Among 11 crystals that contain yttrium, the one sought has a band gap of 2.43 eV, allowing 0.20 eV. Its band gap is obtained candidate by candidate with HSE06@PBE in GPAW. Structural relaxation preceded these calculations and was done with PBEsol. Known values of mean atomic mass for all candidates are listed below.

\begin{tabular}{lrr}
\hline
candidate & structure & mean atomic mass (u) \\
\hline
Na3YCl6 & R-3 & 37.1 \\
Li2YBiS4 & C2/m & 55.0 \\
LaYAl2Se6 & R32 & 75.6 \\
YGa2N3 & Cm & 45.1 \\
YAlIn2N4 & Pm & 50.2 \\
YPO4 & I4\_1/amd & 30.6 \\
RbYSeO & Pmm2 & 67.3 \\
LaYH6O6 & P-6 & 23.6 \\
YBiSbBrO4 & I4/mmm & 70.4 \\
YAl4BN6 & P3m1 & 24.3 \\
YGa2InO6 & R32 & 43.9 \\
\hline
\end{tabular}

Within crystals that contain yttrium, earlier results link a higher mean atomic mass to a smaller band gap in most cases, which guides the choice of candidates.

1. Na3YCl6 comes first. Its band gap is 7.00 eV.
2. Too high a value calls for a higher mean atomic mass. The candidate LaYAl2Se6, with 75.6 u, is calculated next and gives 1.49 eV.
3. On a straight line through the previous two results, the target falls at a mean atomic mass of about 69.0 u. Next is YBiSbBrO4 (70.4 u), giving 1.85 eV.
4. Linear estimate: a mean atomic mass near 62.0 u. The closest remaining candidate is RbYSeO, at 67.3 u, with a result of 1.66 eV.
5. Against expectation, the result for RbYSeO moves away from the target, so mean atomic mass is not the only influence. With the result too low, Li2YBiS4 is chosen for its lower mean atomic mass of 55.0 u. It returns 2.63 eV.

This is the crystal the search was looking for, found after five runs.